**Search over share of Si replaced by Ge for a target mean nearest-neighbour distance in Si (Ia-3)**

Sought here is the share of Si replaced by Ge that gives Si (Ia-3) a mean nearest-neighbour distance of 2.34 Å within 0.01 Å. The values come from PBE in GPAW. Runs are possible only at 0, 12.5, 50, 87.5 and 100 %.

The search begins at 100 %, with a result of 2.48 Å. Starting from an extreme setting gave a value that was too high. That leaves settings on one side only, and 50 % comes next, with a result of 2.40 Å. A straight line through the last two runs reaches the target at about 12 %. The nearest available setting, 12.5 %, gives 2.36 Å. Since the last step fell short, the next run goes further, to 0 %, and gives 2.34 Å. The target of 2.34 Å is met within the tolerance, and the search is complete after four runs.